Identifying a crystal with a chosen volume per atom among crystals of the CsCl type

Using PBEsol in VASP, we calculate the volume per atom of 10 crystals of the CsCl type in sequence until one reaches 19.20 Å³ within 0.90 Å³. The mean atomic mass of each candidate is already known and listed below.

```
candidate  mean atomic mass (u)
SnSe                       98.8
NaF                        21.0
TiCo                       53.4
MgTl                      114.3
HfRu                      139.8
TlBr                      142.1
CsBr                      106.4
BaHg                      169.0
NiHg                      129.6
MgS                        28.2
```

Guided by earlier results for crystals of the CsCl type, in which the volume per atom is mostly larger where the mean atomic mass is higher, the search proceeds accordingly.

Starting with MgTl, we obtain a volume per atom of 23.88 Å³.

Since the value lies above the target, we choose SnSe, a crystal with a lower mean atomic mass (98.8 u). It returns 23.46 Å³.

To lower the result, the search moves to a lower mean atomic mass with TiCo (53.4 u), which gives 12.64 Å³.

Outcome of the search: no match. The guiding rule and the data so far call for a mean atomic mass between 53.4 u and 98.8 u. No untried candidate lies in this window. Across three runs, the closest value, 23.46 Å³, was obtained for SnSe.